Which thickness of a film with (10-10) faces gives Zr (hcp) the density of states near the Fermi level we want

Here's the question. At what thickness of a film with (10-10) faces does the density of states near the Fermi level of Zr (hcp) reach 1.69 states/eV per atom, within 0.02 states/eV per atom? We answer it with PBEsol calculations in VASP. Runs are possible at 8.3, 11, 13.8 and 16.5 Å. That's the full list.

First run: 11 Å. Result: 1.36 states/eV per atom. That's too low. One run doesn't tell us which way to go. So we try 16.5 Å next. It gives 1.20 states/eV per atom.

The value went the wrong way. So we switch sides and run 8.3 Å. That comes out at 1.68 states/eV per atom. That is within the tolerance. We stop here.